I looked for a crystal among 15 point defects in crystals that contain silicon whose defect formation energy is 6.3 eV to within 0.3 eV, computing one at a time with r2SCAN in GPAW.

The maximum shift of a host atom of every candidate is already known from previous calculations:

| candidate | crystal structure | defect | max. shift of a host atom (Å) |
|---|---|---|---|
| Si5Ge7 | R3 | Si vacancy (site 5 of 5), cell of 23 atoms | 0.345 |
| Si11Ge | Pmm2 | Si vacancy (site 6 of 7), cell of 23 atoms | 0.224 |
| Si2Ge3C | P3m1 | Ge vacancy (next to 3 Ge and 1 Si), cell of 23 atoms | 0.230 |
| Si5SnC6 | P31m | C vacancy (site 3 of 3), cell of 35 atoms | 0.475 |
| Hf3Si3P8 | C2 | Hf-on-Si antisite (6-fold site), cell of 28 atoms | 0.165 |
| SiGe | Cm | Ge-on-Si antisite (site 1 of 5), cell of 30 atoms | 0.038 |
| Si6GeSn | R3m | Ge vacancy, cell of 31 atoms | 1.221 |
| W2MoSi6 | C222 | W vacancy, cell of 35 atoms | 0.125 |
| Li2Si | R-3m | Li vacancy (11-fold site), cell of 23 atoms | 0.339 |
| Si7Sn | P-43m | Si vacancy (next to 4 Si), cell of 31 atoms | 0.516 |
| Si3Ge5 | P3m1 | Kr interstitial, cell of 33 atoms | 2.465 |
| Si4Ge3 | Cm | Ge-on-Si antisite (site 4 of 8), cell of 28 atoms | 0.039 |
| SiC | wurtzite | C-on-Si antisite, cell of 36 atoms | 0.198 |
| Si5C3 | P-43m | C-on-Si antisite (next to 4 Si), cell of 32 atoms | 0.249 |
| Si7Ge | P-43m | Si vacancy (next to 4 Si), cell of 31 atoms | 0.428 |

Earlier results for point defects in crystals that contain silicon show that a larger maximum shift of a host atom mostly goes with a higher defect formation energy, which guides the choice here.

Starting with the Si vacancy in Si7Sn: 3.0 eV. Too low. A larger maximum shift of a host atom should help, so the next candidate is the Ge vacancy in Si6GeSn, with a maximum shift of a host atom of 1.221 Å. It gives 2.7 eV. The Ge vacancy in Si6GeSn breaks the rule of thumb and moves away from the target. The maximum shift of a host atom isn't everything. As the value fell short of the target, the Kr interstitial in Si3Ge5, whose maximum shift of a host atom is larger at 2.465 Å, was calculated next and gave 6.2 eV. This crystal fits, so the search stops.